**Which of the crystals of space group R3m comes closest to the wanted elastic constant C12**

Candidates from a set of 8 crystals of space group R3m are calculated in turn, with PBE in the unnamed code, until one has an elastic constant C12 within 3.00 GPa of 38.97 GPa.

Values of the volume per atom from earlier calculations are given below for all candidates.

| candidate | volume per atom (Å³) |
|---|---|
| Ti4CrFe2Ni | 13.259 |
| TiZnTeC | 19.833 |
| CsTlPtBr3Cl3 | 33.497 |
| HfAlWC | 15.017 |
| Ga4P3N | 18.561 |
| TiZnSeC | 18.055 |
| Al4SbAsP2 | 23.641 |
| SnSeS | 26.299 |

Previous results for crystals of space group R3m relate the two properties. Those with a larger volume per atom mostly have a lower elastic constant C12, and this directs the choice.

The first candidate is Ti4CrFe2Ni. Its elastic constant C12 comes out as 126.55 GPa. Since the value is too high, the search moves to a larger volume per atom. Al4SbAsP2, with 23.641 Å³, gives 40.45 GPa. This is the crystal sought. The search ends after two runs.